Solution: picking one of the crystals that contain carbon with a set Young's modulus

The task is to find, among 11 crystals that contain carbon, one with a Young's modulus of 364.30 GPa within 10.00 GPa. Each candidate is calculated in turn with PET-OMat-S in UPET.

Known formation energies of the candidates, from earlier calculations, are listed below.

| candidate | structure | formation energy (eV/atom) |
|---|---|---|
| Zr4Nb2C3N3 | P-3m1 | -1.21 |
| TaMoC2 | P4/mmm | -0.25 |
| Si6Sn5C | Cm | 0.27 |
| HfNb2CN2 | P3m1 | -1.05 |
| Nb6C5N | C2/m | -0.61 |
| ZrSiC2 | Pm | -0.26 |
| ZrVC2 | C2/m | -0.56 |
| Hf4TiCrC2N4 | Amm2 | -1.31 |
| MgSb2C2 | P-3m1 | 0.62 |
| Ge3C | Cm | 0.45 |
| HfSi3C4 | P3m1 | -0.11 |

Among crystals that contain carbon, a higher formation energy has mostly gone with a lower Young's modulus in earlier results, so the search uses this as a guide.

1. The first candidate is MgSb2C2, with a Young's modulus of 49.89 GPa.
2. Below the target: a lower formation energy is needed, and ZrVC2, at -0.56 eV/atom, gives 357.51 GPa.

Match found. The search is complete after two runs.